Find the biaxial strain in the (0001) plane at which La (hcp) has a Fermi velocity of 3.688 ×10⁵ m/s, within 0.009 ×10⁵ m/s. The runs use LDA in VASP. Runs are possible only at 0, +1, +2 and +3 %.

Run 1, at 0 %, gives 3.865 ×10⁵ m/s. Since the first run sat at the end of the range and came out too high, the search can move in one direction only. Step: +1 %, giving 3.782 ×10⁵ m/s. By a straight line through the last two runs, the target lies at about +2.1 %. Running +2 %, the closest available, yields 3.728 ×10⁵ m/s. The last two runs, joined by a straight line, meet the target at about +2.7 %. At +3 %, the nearest setting, the result is 3.690 ×10⁵ m/s. This lies within the tolerance, so the search ends after four runs.